This entry follows a search through 13 films with (010) faces that contain selenium for an electron affinity of 3.75 eV, within 0.06 eV. Each candidate is calculated in turn with HSE06@PBE, using GPAW. Before these calculations, all structures had been relaxed with PBEsol. The band gap of every candidate is already known from earlier calculations:

```
candidate	crystal structure	film	band gap (eV)
PdPtSe4(010)	P2_1/c	5.9 Å	1.637
Ga2SeS2(010)	Cc	6.6 Å	2.946
Hf3Sn3Se4O8(010)	–	7 Å, Se at the surface	1.418
Ge4Te2SeS(010)	Cm	10.0 Å	0.995
Cd3Se2S(010)	Imm2	6.4 Å	2.435
ZnBe2CdTe3Se(010)	Cm	8.2 Å	2.937
K4SeC4S3N4(010)	–	13 Å, Se at the surface	5.144
Pb3TeSe2(010)	P2_1/m	8.8 Å	1.381
NaLiY2Se4(010)	C2/m	10.1 Å	2.464
Ga2Se3(010)	Cc	11.7 Å	2.147
Cd3TeSeS(010)	Cm	8.7 Å	2.286
Ge2SnTe2Se(010)	Cm	8.3 Å	0.973
MgCdSe2(010)	Pmn2_1	8.5 Å	2.984
```

The choice is guided by earlier results for films with (010) faces that contain selenium, where the electron affinity is mostly smaller when the band gap is larger.

First up is ZnBe2CdTe3Se(010). Its electron affinity comes out at 3.02 eV. The result is below the target, so the next candidate should have a smaller band gap. Ga2Se3(010), with 2.147 eV, comes out at 3.78 eV. This is the crystal the search was after, found after two runs.